Target for this search: a static permittivity of 13, within 1, among 10 crystals of space group R-3. The candidates are calculated one by one with PBEsol in VASP 6.6.1.

The table below lists the minimum direct gap of the candidates, taken from previous calculations.

```
candidate	minimum direct gap (eV)
MgSnO3	2.9
Mg6WTeO12	3.5
RbAlC2O6	4.9
SnSiO3	3.0
MgGeO3	4.1
Ba2SrWO6	3.0
MgZrB2O6	4.4
LaCd2SbO6	2.0
Ba2TaBiO6	2.5
MgSiO3	6.1
```

Among crystals of space group R-3, a larger minimum direct gap has in earlier results mostly gone with a lower static permittivity, and the selection is made accordingly.

Starting with MgSiO3, the result was 9.

The value lies below the target. The next calculation was for RbAlC2O6, which has a smaller minimum direct gap (4.9 eV), and the result was 6.

The result for RbAlC2O6 moved away from the target, contrary to the rule of thumb. The minimum direct gap is evidently not the sole factor. The search continues. As the value is too low, the search moved to a smaller minimum direct gap, choosing MgZrB2O6 (4.4 eV). The calculation gave 13.

The result for MgZrB2O6, 13, meets the target. It was found after three runs.